The question is which of 11 crystals that contain niobium has a volume per atom of 11.4 Å³, within 0.2 Å³. The volume per atom is calculated with rev-vdW-DF2 in CP2K, one candidate at a time.

The following table lists the candidates with the mean atomic mass of each, taken as known.

| candidate | mean atomic mass (u) |
|---|---|
| Ta3NbC4 (Cmmm) | 85.5 |
| HfTiNb2Si8 (P2) | 53.1 |
| Ba2ScNbO6 (Fm-3m) | 50.9 |
| ZrNbCN (R3m) | 52.5 |
| Ti2NbN3 (Pmmn) | 38.4 |
| TaNbP2 (Pmm2) | 84.0 |
| TaNbN (P4/nmm) | 96.0 |
| Nb6IrSn (Pm-3) | 108.5 |
| HfNbCN (P3m1) | 74.4 |
| TaNbN2 (P-6) | 75.5 |
| NbPt2 (I4/mmm) | 161.0 |

For crystals that contain niobium, earlier calculations indicate that where the mean atomic mass is higher, the volume per atom is mostly larger as well. This trend steers the search.

Starting with TaNbN, the calculation gives 13.0 Å³. Since the result lies above the target, the next candidate should have a lower mean atomic mass. The crystal HfNbCN, with 74.4 u, gives 11.4 Å³. The result lies within the allowed deviation from the target, and this crystal ends the search.